At which biaxial strain in its plane does the work function of VBrO (single layer) come to 5.05 eV, within 0.01 eV? Calculations with PBEsol, carried out in VASP, are used to answer this. The settings for which runs can be made are limited to -0.75, 0, +0.75 and +1.5 %. Values between or beyond these cannot be calculated.

The search begins at 0 %, where the result is 4.94 eV. The result lies below the target, and one run alone does not indicate the direction of change. A second run at +0.75 % gives 4.99 eV.

Taking the last two runs and assuming a straight line, the target is expected near +1.65 %. The nearest possible setting is +1.5 %, and it gives 5.05 eV. This meets the target: at +1.5 %, the result is 5.05 eV, after three runs in total.